Screening films with (11-20) faces by surface energy

Task: among 11 films with (11-20) faces, find one with a surface energy of 1.181 J/m², within 0.070 J/m². I compute one candidate at a time, using PBEsol in the unnamed code.

Earlier calculations give the mean nearest-neighbour distance of each candidate:

| candidate | crystal structure | film | mean nearest-neighbour distance (Å) |
|---|---|---|---|
| Al2O3(11-20) | R3m | 6.0 Å | 1.779 |
| Zn2BeSe2S(11-20) | P3m1 | 7.6 Å | 2.235 |
| CdHgTeSe(11-20) | R3m | 6.7 Å | 2.645 |
| ScCu2N2Cl(11-20) | P-6m2 | 9.5 Å | 2.013 |
| Hf2AsP(11-20) | P6_3/mmc | 9.2 Å | 2.518 |
| CaFeSO(11-20) | P6_3mc | 7.5 Å | 2.005 |
| NbWSi2C4(11-20) | P3m1 | 7.8 Å | 1.899 |
| CuAgI2(11-20) | P3m1 | 4.3 Å | 2.544 |
| ZnCdO2(11-20) | P3m1 | 16.8 Å | 1.994 |
| CaCdGeP2(11-20) | P6_3mc | 4.0 Å | 2.435 |
| TiNbAlC(11-20) | P-6m2 | 7.6 Å | 2.239 |

My choice follows earlier results for films with (11-20) faces, in which the surface energy is mostly lower where the mean nearest-neighbour distance is larger.

1. The first calculation, for ZnCdO2(11-20), gives 0.703 J/m².
2. Too low a result was obtained, and the next candidate, Al2O3(11-20), was picked for its smaller mean nearest-neighbour distance of 1.779 Å. Its result is 1.216 J/m².

This crystal fits, which ends the search.